Using GPAW with PBEsol, we calculate the formation energy of 15 crystals that contain calcium one at a time until one comes within 0.10 eV/atom of -0.45 eV/atom.

Each candidate's mean atomic mass is known in advance, as the following table shows.

| candidate | structure | mean atomic mass (u) |
|---|---|---|
| Ca4GaSb | R-3m | 59 |
| Ca2CeWS6 | P4/mmm | 60 |
| Ca4BiSbO | I4mm | 72 |
| CaSc2ZrO6 | R32 | 32 |
| Ca2CuO3 | Immm | 32 |
| CaLiZn2 | F-43m | 44 |
| CaCo2As2 | I4/mmm | 62 |
| CaGeSe3 | R3c | 70 |
| Ba2CaWSe6 | I4/m | 97 |
| CaYScTe2Se2 | P2/m | 84 |
| CaRu2AsP | I4mm | 70 |
| Ca6As2Br3Cl3 | P4mm | 53 |
| Ca2ScMnBi4 | P-4m2 | 127 |
| CaAl2SnO6 | R32 | 31 |
| Ca2ZnF6 | Immm | 29 |

For crystals that contain calcium, a higher mean atomic mass has mostly gone along with a higher formation energy in earlier results. That trend guides which candidate to try.

The search opens with CaYScTe2Se2, and its formation energy is -1.62 eV/atom.

Too low, so a higher mean atomic mass is called for. The next choice is Ca2ScMnBi4, at 127 u, and it yields -0.46 eV/atom.

That settles it: this is the crystal the search set out to find.